# Finding the pressure at which HfSn3O8 (Pmmm) reaches a target lattice parameter b

We want to know at which pressure the lattice parameter b of HfSn3O8 (Pmmm) comes to 5.0377 Å, allowing 0.0020 Å either way. PBEsol calculations in GPAW will tell us. Keep in mind that runs exist for 0, 1.5, 3, 4.5 and 6 GPa only.

We start at 6 GPa and get 5.0280 Å. At this point the result is too low, and pressure usually shortens the lattice parameters. The search therefore continues with 4.5 GPa, which yields 5.0381 Å. That meets the target of 5.0377 Å within the tolerance, and the search ends. For exactly 5.0377 Å, interpolating between the runs gives a setting of about 4.56 GPa.